Which biaxial strain in the (001) plane brings the density of InCuW2O8 (C2/c) to 7.935 g/cm³ within 0.010 g/cm³? AM05 runs in SIESTA decide it. Runs are possible only at -1, -0.5, 0, +0.5 and +1 %.

The first setting, -0.5 %, gives 8.078 g/cm³. Because stretching a crystal usually lowers its density and the current value is too high, 0 % is tried next. It gives 8.033 g/cm³. A straight line through the last two results points to about +1.09 %. +1 % is the nearest setting and gives 7.932 g/cm³. This is within tolerance, and the search ends after three runs.